Here we search among 8 crystals that contain gallium for one with an elastic constant C13 of 75.30 GPa, within 2.00 GPa. Each candidate is calculated in turn with PBEsol in the unnamed code. The following table summarises what earlier calculations tell us about the formation energy of each candidate.

| candidate | structure | formation energy (eV/atom) |
|---|---|---|
| GaInO3 | R3 | -1.681 |
| Ga3AlN4 | P3m1 | -0.804 |
| Ga3In2Sb5 | I-4m2 | -0.085 |
| GaCd2AgS4 | I-42m | -0.587 |
| GaIn3N4 | P3m1 | -0.089 |
| ScGaIn2O6 | P-6m2 | -2.172 |
| LaGaRu | P4/nmm | -0.513 |
| Sc3Al3Ga2Ni | P-62m | -0.714 |

Within crystals that contain gallium, earlier results show the formation energies and elastic constants C13 mostly moving in opposite directions, with a higher formation energy usually meaning a lower elastic constant C13. This is what guides our choice.

Starting with Sc3Al3Ga2Ni, we get 66.32 GPa. The result is below the target, so we pick a crystal with a lower formation energy. GaInO3, at -1.681 eV/atom, gives 75.81 GPa. Its value matches the target of 75.30 GPa within the tolerance, so this is the crystal the search was meant to find.